Using EAM in LAMMPS, I searched for the biaxial strain in the (11-20) plane at which the calculated density of NiAg (R-3m) equals 9.42 g/cm³ to within 0.02 g/cm³. Calculations can be carried out only at the following settings: 0, +1, +2 and +3 %.

I started the search at +2 %, which gave 9.31 g/cm³.
Given that stretching a crystal usually lowers its density, and that the value so far was too low, the appropriate next setting was 0 %. At this setting I found 9.50 g/cm³.
The last two runs, joined by a straight line, point to about +0.8 %. At +1 %, the closest available setting, I obtained 9.41 g/cm³.
The result agrees with the target within the tolerance, and the search was complete after three runs.